The task: among 11 crystals of four elements, find one with a mean nearest-neighbour distance of 2.1733 Å, give or take 0.0200 Å. Each candidate is calculated separately with PET-OMAD-S, using UPET 0.3.1. To guide the choice, we use the mean atomic mass, which is known for all candidates:

```
candidate            mean atomic mass (u)
Mg4Si3GeSe12 (R3)                   60.09
Al2GaAs2P (I-4m2)                   50.75
Cu2AgAuSn2 (I4mm)                  111.56
CuBC4N4 (P-43m)                     17.84
Sc2TeSeO (R3m)                      62.50
Mg4Ag3PdSb4 (P-43m)                 84.52
Ti8V2C3N3 (P3m1)                    35.18
Ni2AuPtSi2 (P3m1)                   94.27
Zn3CdSeS3 (R3m)                     60.46
Hf2TiC2N (P-3m1)                    73.81
HfGeSn2P4 (Cm)                      76.55
```

To choose the next candidate, we use a trend from earlier results for crystals of four elements: where the mean atomic mass is higher, the mean nearest-neighbour distance is mostly larger too.

Starting with Ni2AuPtSi2, we get 2.3225 Å.

That's above the target. Next is Mg4Ag3PdSb4, whose mean atomic mass is lower at 84.52 u, and it gives 2.7385 Å.

The result for Mg4Ag3PdSb4 moved away from the target, against the rule of thumb. So the mean atomic mass is not all that counts here. Since the result exceeds the target, the next candidate has a lower mean atomic mass. This is Al2GaAs2P (50.75 u), which gives 2.4166 Å.

Drawing a straight line through the last two points, we expect the target near a mean atomic mass of 25.23 u. The closest candidate left is CuBC4N4, at 17.84 u. Its result is 1.2780 Å.

From the last two results, a straight line points to a mean atomic mass of about 43.72 u. Among those left, Ti8V2C3N3 is closest with 35.18 u. The calculation gives 2.1782 Å.

This crystal meets the target, and we have found it after five runs.